### Finding a target surface energy for Mo (bcc) by varying the thickness of a film with (110) faces

Our question is simple to state: what thickness of a film with (110) faces brings the surface energy of Mo (bcc) to 2.70 J/m², to within 0.01 J/m²? Calculations with PBE in VASP 6.6.1 will tell us. Runs are available at 4.5, 8.9, 13.4 and 17.9 Å and at no other settings.

To begin, we try 17.9 Å. The result is 2.88 J/m². The value from the first run, made at the end of the range, is too high. The remaining settings all lie on one side, so 13.4 Å comes next. It yields 2.85 J/m².

Since the last step helped but fell short, the next run is at 8.9 Å, further along. It gives 2.84 J/m². The last step went the right way but not far enough, so we go further, to 4.5 Å. This gives 2.70 J/m². This result is close enough to the target, so the search stops after four runs.